The question was at which biaxial strain in the (0001) plane the mean nearest-neighbour distance of PbI2 (CdI2 type) reached 3.260 Å, within 0.002 Å. I answered it with calculations using rev-vdW-DF2 in VASP. Runs were possible at -3, -1.5, 0, +1.5 and +3 % and at no other settings.

At +3 %, the first result was 3.271 Å.

Since stretching a crystal usually moves its atoms apart and the current value was too high, the next run went to +1.5 %. That run gave 3.260 Å.

The result was within the tolerance, which ended the search after two runs.